Problem: which of 8 films with (010) faces that contain phosphorus has an electron affinity of 4.43 eV within 0.02 eV? The electron affinity is calculated one candidate at a time with r2SCAN in GPAW. Before the calculations reported here, each structure was relaxed using PBE. The table lists the band gap of each candidate as obtained in earlier calculations.

| candidate | crystal structure | film | band gap (eV) |
|---|---|---|---|
| Ga4SbAs2P(010) | Cm | 4.1 Å | 1.7 |
| Al2GaAsP2(010) | Imm2 | 17.8 Å | 1.3 |
| GaAlP2(010) | Pmc2_1 | 20.2 Å | 1.7 |
| Al5Ga5In5As9P6(010) | – | 10 Å, P at the surface | 1.1 |
| Ga3As2P(010) | Imm2 | 12.0 Å | 1.3 |
| Al3GaAs3P(010) | Cm | 8.0 Å | 1.5 |
| B5P3N2(010) | Imm2 | 14.8 Å | 0.2 |
| In4SbAsP2(010) | Cm | 6.6 Å | 0.8 |

Among films with (010) faces that contain phosphorus, a larger band gap has in earlier results mostly gone with a smaller electron affinity. The choice of candidates follows this rule.

1. Run 1: Al5Ga5In5As9P6(010), 4.25 eV.
2. The result falls short of the target. The next candidate has a smaller band gap: In4SbAsP2(010) (0.8 eV), giving 4.43 eV.

With this result the crystal matches the target of 4.43 eV within the tolerance, and the search stops.